### Screening crystals of four elements by formation energy

Which of 10 crystals of four elements has a formation energy of −3.5452 eV/atom, within 0.1000 eV/atom? We calculate the formation energy for one candidate at a time with SevenNet-0 in SevenNet 0.13.0. Previous calculations provide the volume per atom of each candidate. The table lists them.

```
candidate    structure  volume per atom (Å³)
ZrHfTi2O8         Pmmm                 11.90
Al6Sb2AsP3          Pm                 23.76
Zn4SiSnO8          I-4                 12.93
Zr2HfTiO8         Pmm2                 11.19
VTl2CS           P-6m2                 20.07
CaHfO2F2           R3m                 12.47
Al3GaSb2As2       P3m1                 26.86
BaLaAlO4          I4mm                 13.93
TiPbTeO2        P4/mmm                 18.51
NiPdSiGe          Pmm2                 13.89
```

Within crystals of four elements, earlier results show that the formation energy is mostly higher when the volume per atom is larger. Candidates are chosen with this in mind.

Starting with BaLaAlO4, we get −3.0813 eV/atom. The result exceeds the target. We pick a crystal with a smaller volume per atom, CaHfO2F2 at 12.47 Å³, and obtain −3.5808 eV/atom. CaHfO2F2 reaches −3.5808 eV/atom, close enough to −3.5452 eV/atom, after two runs.